We look for the pressure at which Al6Cu2Rh (C2/m) has a lattice parameter b of 5.92 Å (to within 0.01 Å), using PBEsol in SIESTA. Runs can be performed at 0, 5, 10 and 15 GPa, but not at any intermediate setting.

We start at 5 GPa, which gives 5.83 Å. The value we have is too low, and pressure usually shortens the lattice parameters. This places the next run at 0 GPa, which returns 5.92 Å. The result falls within the tolerance, and no further runs are needed.